Target: a density of 4.804 g/cm³ for MgZn3O4 (I-42m), within 0.004 g/cm³. The biaxial strain in the (100) plane is varied in PET-OMat-S runs with UPET. Settings are limited to -1.5, -0.75, 0, +0.75 and +1.5 %.

Starting at +1.5 % gives 4.742 g/cm³.
Because stretching a crystal usually lowers its density, a value that is too low points to 0 % as the next setting. It gives 4.781 g/cm³.
A straight line through the last two runs reaches the target at about −0.88 %. The nearest available setting, −0.75 %, gives 4.802 g/cm³.
This is within tolerance of the target, so the search ends.

All runs described above, in the order they were made:

```
strain (%)  density (g/cm³)
1.5                   4.742
0                     4.781
−0.75                 4.802
```